We want the biaxial strain in the (110) plane that brings the Drude plasma energy of LiAg (CsCl type) to 7.68 eV, give or take 0.01 eV. Calculations with r2SCAN, run in the unnamed code, are used to find it. The set-up allows -1, 0, +1 and +2 % only, so any answer has to come from one of these.

First run at 0 %: 7.75 eV. The value is above the target. With only one point the direction is unknown, so we try +2 %, which gives 7.62 eV. On a straight line through the last two results, the target would lie at about +1.1 %. The nearest setting to hand is +1 %. It gives 7.68 eV. That is within the tolerance of the target, so the search stops here after three runs.

For the record, every run described above, oldest first:

```
strain (%)  Drude plasma energy (eV)
0                               7.75
2                               7.62
1                               7.68
```